# Selecting from crystals of space group P1 by band gap

Which of 12 crystals of space group P1 has a band gap of 4.167 eV, within 0.100 eV? The band gap is calculated for one candidate at a time with r2SCAN in VASP.

Previous calculations give the following formation energies for the candidates.

```
candidate	formation energy (eV/atom)
Zn4PC4N7	-0.11
Be2SiGeAs2P2	-0.33
Rb2Au2I3Cl3	-1.07
Zn3Cd8HgSe10S2	-0.73
Mg5ZnAl4N8	-1.10
Zn2Ge2SbAsP2	-0.18
Al5Ga3N8	-1.31
ZnCu2GeTeSe3	-0.38
Li4Mg2Sn2SeS7	-1.22
AlGa3Te2Se2S2	-0.74
SiGeSO3	-1.91
Ga2In4As3P3	-0.39
```

Previous calculations on crystals of space group P1 show that a smaller band gap is mostly found together with a higher formation energy. The next candidate is chosen with this in mind.

Calculation begins with Zn4PC4N7, which gives 2.971 eV. The value lies below the target. Moving to a lower formation energy, the next choice is Zn3Cd8HgSe10S2 (formation energy: -0.73 eV/atom), with the result 1.088 eV. For Zn3Cd8HgSe10S2, the result departs from the target despite the trend, which indicates that factors other than formation energy play a part. The search goes on. Since the value falls short of the target, the next candidate has a lower formation energy. This is SiGeSO3 (-1.91 eV/atom), which yields 4.197 eV. This candidate satisfies the target within the tolerance, which completes the search after three runs.